## Identifying a crystal of specified maximum zone-centre phonon frequency without LO shift among crystals of space group P4/mmm

Among 13 crystals of space group P4/mmm, one with a maximum zone-centre phonon frequency without LO shift within 30.00 cm⁻¹ of 189.66 cm⁻¹ is sought. Calculations are performed with LDA in VASP for a single candidate at a time. The candidates are listed below together with their mean atomic mass, which is known beforehand.

```
candidate   mean atomic mass (u)
MnZn2Ni                    61.10
Ca2ZrSnO6                  38.61
Mg2ZrSnO6                  35.45
ZnAl                       46.18
CsPbIBr2                  125.36
BaHf2PbO6                  79.75
NiRu                       79.88
Sr2ZrSnO6                  48.12
Zr2CN                      52.12
La2ScGaO6                  48.85
InAg6Sn                   110.09
Ba3ZrHf2O9                 66.95
ScTaSn2O6                  55.93
```

Since earlier results for crystals of space group P4/mmm show a lower maximum zone-centre phonon frequency without LO shift mostly where the mean atomic mass is higher, the candidates are chosen with this in view.

The search begins with MnZn2Ni, which gives 282.30 cm⁻¹. Since the result is too high, the search moves to a higher mean atomic mass. The candidate Ba3ZrHf2O9, whose mean atomic mass is 66.95 u, gives 758.41 cm⁻¹. The result for Ba3ZrHf2O9 moved away from the target, contrary to the rule of thumb. The mean atomic mass is evidently not the only factor, and the search continues. As the result exceeds the target, the next candidate should have a higher mean atomic mass. InAg6Sn, at 110.09 u, is chosen and yields 162.13 cm⁻¹. This result matches the target within the tolerance, so the crystal is the one being looked for. The search required three runs.